Thickness of a hydrogen-capped film with (110) faces as a means of fixing the band gap of SiC (zinc blende)

This experiment determines, with r2SCAN in VASP, the thickness of a hydrogen-capped film with (110) faces at which SiC (zinc blende) has a band gap within 0.1 eV of 2.9 eV. No setting other than 6.2, 9.2, 12.3 and 15.4 Å can be used in the runs.

Run 1, at 9.2 Å, gives 2.4 eV. The result lies below the target. A single run cannot indicate the direction of change, so a second is made at 12.3 Å, returning 2.2 eV. The step went the wrong way, so the next run is at 6.2 Å, on the other side. It gives 2.9 eV. This meets the target of 2.9 eV within the tolerance, and the search stops here.